**A search over biaxial strain in the (110) plane for a target strain normal to the plane in ThAl2Au2 (P4/nmm)**

The question is at which biaxial strain in the (110) plane the strain normal to the plane of ThAl2Au2 (P4/nmm) reaches 0.85 %, within 0.20 %. We answer it with PET-OMat-S calculations in UPET 0.3.1. For this question, only the settings -1.5, -0.75, +0.75 and +1.5 % are open to us in the runs.

We start at +0.75 % and obtain −0.74 %. Known from physics: a crystal that is stretched in a plane usually gets thinner across it. With the current value too low, the search moves to −1.5 % and obtains 1.61 %. From a linear estimate through the two most recent runs, the target should lie at about −0.77 %. The next run is at −0.75 %, the nearest available setting, and gives 0.78 %. The result is within the tolerance, which completes the search. In total we made three runs.